Target volume per atom among crystals that contain europium

Sought is a crystal among 12 crystals that contain europium whose volume per atom is 31.8 Å³ (within 0.7 Å³). Candidates are calculated one after the other with PBE+U, using VASP. For each candidate, the mean atomic mass is known beforehand. These values are listed here.

```
candidate             mean atomic mass (u)
Nd3Eu2Hg3 (P6_3/mcm)                 167.3
EuPt2Ge (Pnma)                       153.7
Eu2PbBi2 (Ibam)                      185.8
Li2SmEuSi3 (Cmcm)                     57.2
EuCu9Sn4 (I4/mcm)                     85.6
EuAl2GeSn (Pnma)                      79.5
EuPtSn (Pnma)                        155.2
Nd4Eu3Hg3 (P6_3mc)                   163.5
Eu2Er4Al2Si7 (C2/m)                   81.6
SrEuNb2O7 (Cmc2_1)                    48.9
Eu7Tl3C2 (Cmmm)                      141.7
Eu3Zn10Rh (Pmmm)                      86.6
```

The candidates were chosen with the help of a trend seen in earlier results for crystals that contain europium: where the mean atomic mass is higher, the volume per atom is mostly larger as well. The search is started with EuAl2GeSn. Its volume per atom is found to be 25.4 Å³. The value lies below the target, and a candidate with a higher mean atomic mass is taken: Eu3Zn10Rh (86.6 u), which gives 21.5 Å³. For Eu3Zn10Rh, the value moved away from the target, contrary to the rule of thumb. The mean atomic mass is therefore not the only factor, and the search goes on. With the result below the target, EuPt2Ge is calculated next, as its mean atomic mass of 153.7 u is higher. This yields 19.9 Å³. The rule of thumb is not followed by EuPt2Ge, whose result lies further from the target. Other factors than the mean atomic mass must play a part, and the search is continued. Since the value is too low, a higher mean atomic mass is looked for. Eu2PbBi2 (185.8 u) is chosen and gives 40.0 Å³. Fitting a straight line to the last two results gives a mean atomic mass of about 172.7 u. So Nd3Eu2Hg3 is next, at 167.3 u. Its result is 32.2 Å³. Since the result lies within the tolerance of the target, the search among the crystals is ended here, after five runs.